### Strain along [1-100] under uniaxial stress and the uniaxial stress of AlP (wurtzite)

The runs below seek the strain along [1-100] under uniaxial stress at which AlP (wurtzite) has a uniaxial stress of −2.0 GPa, within 0.2 GPa. All of them were carried out with GFN1-xTB in tblite. Calculations in this data set can be run only at -2, -1, +1 and +2 %, and no intermediate settings are available.

The first run, at +1 %, gives 1.0 GPa. The result up to here was too high. Given that more stretching needs more tensile stress, the appropriate next setting was −2 %, and it gave −2.0 GPa. With this the search was complete, since the result is within the tolerance.